We wanted to find the pressure at which K2TaNbO6 (Fm-3m) had a lattice parameter a of 7.871 Å, give or take 0.005 Å. For that we ran PET-MAD-S 1.6+D3(BJ) in UPET. Only the settings 0, 2.5, 5 and 7.5 GPa are admissible for the calculations.

We started at 0 GPa and got 7.974 Å.

Since pressure usually shortens the lattice parameters, and our value was too high, we went to 2.5 GPa next. It came out at 7.936 Å.

A straight line through the last two runs reached the target at about 6.8 GPa. The nearest setting available was 7.5 GPa, and it gave 7.868 Å.

So we had hit the target within the tolerance and stopped.